Among 12 crystals of space group Pmm2, we looked for a band gap of 1.490 eV, within 0.100 eV. The band gap was computed with TASK in GPAW for one candidate at a time. We took the structures from earlier relaxations with PBEsol. For each candidate, the table gives the known mean atomic mass.

```
candidate	mean atomic mass (u)
CdHgTeSe	129.89
GaInAsP	72.61
Ba3SrSn4O12	58.32
ZnHgTeSe	118.14
BaSrHfTiO6	54.73
AlGaAsP	50.65
Ba3CdSn4O12	59.56
SrCdAsBr	88.71
Sr2ZrTiO6	41.03
AlInAsP	61.92
MgHgTeSe	107.87
SrCdAsCl	77.60
```

Among crystals of space group Pmm2, a higher mean atomic mass mostly goes with a smaller band gap, according to earlier results. This trend guided the search.

We began with BaSrHfTiO6, which gives 3.513 eV.

The result exceeds the target. MgHgTeSe, with its higher mean atomic mass of 107.87 u, gives 1.558 eV.

The result lies within the tolerance. This crystal is the one sought for a target of 1.490 eV, found after two runs.